### Selecting one of the sheets that contain iron by its energy above the bulk

This section looks for an energy above the bulk of 0.274 J/m² among 11 sheets that contain iron, with a tolerance of 0.010 J/m². Calculations use PBE+D3(BJ) in VASP and are done one by one.

Earlier calculations give the mean nearest-neighbour distance for each candidate. These values are listed below.

```
candidate          form  mean nearest-neighbour distance (Å)
Mn2FeO6        2 layers                                1.904
Ca2FeClO3  single layer                                2.181
FeTe           3 layers                                2.553
Fe2TeSe        3 layers                                2.431
Fe4Te3Se       2 layers                                2.473
FeCoO4     single layer                                1.876
NbFeSe4    single layer                                2.442
FeRuTeC        2 layers                                2.175
FeS        single layer                                2.163
Fe3Se2S    single layer                                2.253
MnFeTeSe   single layer                                2.436
```

The choice is guided by earlier results for sheets that contain iron. In these, the energy above the bulk is mostly higher where the mean nearest-neighbour distance is larger.

The first candidate is MnFeTeSe. Its energy above the bulk comes out at 0.634 J/m².

This is too high. A crystal with a smaller mean nearest-neighbour distance is next: FeCoO4, with 1.876 Å. It gives 0.279 J/m².

This crystal matches the target. No further candidates are needed.